## Screening crystals that contain nickel for a given density

Calculations with WC in GPAW 26.7.0 search 15 crystals that contain nickel for a density of 3.15 g/cm³, within 0.40 g/cm³. One candidate is calculated at a time.

The mean atomic mass is already available for each candidate. It is shown in the table.

| candidate | mean atomic mass (u) |
|---|---|
| Ni3Pd3Si2Ge (P-6) | 69.35 |
| NiAg (P4/mmm) | 83.28 |
| TiNiF6 (Fm-3m) | 27.57 |
| MnGaNi2 (Heusler) | 60.51 |
| Ni3Pt (Cu3Au type) | 92.79 |
| MnNi2Sn (Heusler) | 72.76 |
| ScNiBi (half-Heusler) | 104.21 |
| FeNiPdPt (Pmmm) | 104.01 |
| ScNiSb (half-Heusler) | 75.14 |
| FeNiPt2 (P4/mmm) | 126.17 |
| LiAl2Ni (Heusler) | 29.90 |
| HfNiGe (half-Heusler) | 103.27 |
| In4Ni3Ag (Im-3m) | 92.90 |
| Ti2NiW (P4/mmm) | 84.57 |
| Zr2NiPd (P4/mmm) | 86.89 |

For crystals that contain nickel, earlier results link a higher mean atomic mass with a higher density in most cases. The choice of the next candidate followed this rule. The search begins with ScNiBi, which gives 8.85 g/cm³. The result is too high. The next crystal, Ni3Pd3Si2Ge, has a lower mean atomic mass of 69.35 u. It yields 9.06 g/cm³. Ni3Pd3Si2Ge does not follow the rule of thumb. Its result lies further from the target. Other factors besides the mean atomic mass play a part. The search continues. Since the value is too high, TiNiF6 follows, with its lower mean atomic mass of 27.57 u. The result is 3.23 g/cm³. This crystal is the one sought. The search needed three runs in total.